**The formation energy of crystals that contain zirconium: selection of a crystal with the wanted value**

The search covers 9 crystals that contain zirconium, with a target formation energy of -1.245 eV/atom and a tolerance of 0.070 eV/atom. Calculations are made with MACE-MPA-0 in MACE, one candidate at a time. The table below lists the mean nearest-neighbour distance of every candidate, as obtained in earlier calculations.

```
candidate   structure  mean nearest-neighbour distance (Å)
ZrTiSn2O6        Amm2                               2.0107
BaSrZrRuO6      F-43m                               2.2013
BaZrAl2O6       I-42m                               2.0432
ZrHfSnO6         P3m1                               2.2057
ZrTi2GeO8       I-4m2                               1.8500
Zr2GeSnO8        Cmm2                               2.0063
ZrTaNbN3           Cm                               2.2105
ZrHfSi4          Pmma                               2.5720
ZrTaN2          P-3m1                               2.2415
```

In choosing among the candidates, use is made of the observation that, for crystals that contain zirconium, a larger mean nearest-neighbour distance mostly goes with a higher formation energy.

A formation energy of -2.485 eV/atom is obtained for ZrTiSn2O6, the first candidate.

This is too low, so a crystal with a larger mean nearest-neighbour distance is taken next: ZrTaN2, with 2.2415 Å. It gives -1.171 eV/atom.

A straight line through the last two results puts the target at a mean nearest-neighbour distance of about 2.2285 Å. ZrTaNbN3 comes nearest among those left (2.2105 Å) and gives -1.290 eV/atom.

This crystal is therefore the one that was sought, and the search ends.